The question is which strain along [001] under uniaxial stress brings the minimum direct gap of Ba2ZrTiO6 (Fm-3m) to 2.337 eV, within 0.004 eV. Calculations with PBEsol in Quantum ESPRESSO answer it. The available settings are -3.6, -2.4, -1.2 and 0 %. No others can be run.

The first run, at 0 %, gives 2.364 eV. The first setting lay at the edge of the range. The resulting value was too high. The search could only continue in one direction. It continued with -2.4 %. The value there is 2.310 eV. Fitting a straight line to the last two points puts the target at about -1.2 %. The run at -1.2 %, the nearest option, gives 2.338 eV. The value falls inside the tolerance. The search took three runs in all.

Run log, in order of execution:

```
strain (%)  minimum direct gap (eV)
0                             2.364
-2.4                          2.310
-1.2                          2.338
```